### Setting the density of states near the Fermi level of ScCu (Cmcm) by way of the thickness of a film with (010) faces

At which thickness of a film with (010) faces does the density of states near the Fermi level of ScCu (Cmcm) reach 0.892 states/eV per atom, within 0.003 states/eV per atom? Calculations with PBEsol in GPAW 26.7.0 should answer this. Calculations can be done at 4.9, 9.9, 14.8 and 19.8 Å and at no other setting.

A first run at 14.8 Å comes out at 0.901 states/eV per atom.

That is too high. One run alone does not tell which way to go, so the next is at 9.9 Å. It gives 0.916 states/eV per atom.

That moved the wrong way. We switch to the other side and try 19.8 Å, which gives 0.893 states/eV per atom.

Good enough. The search is finished.

Here are the runs from this text, listed in order.

\begin{tabular}{lr}
\hline
thickness (Å) & DOS within 0.2 eV of the Fermi level (states/eV per atom) \\
\hline
14.8 & 0.901 \\
9.9 & 0.916 \\
19.8 & 0.893 \\
\hline
\end{tabular}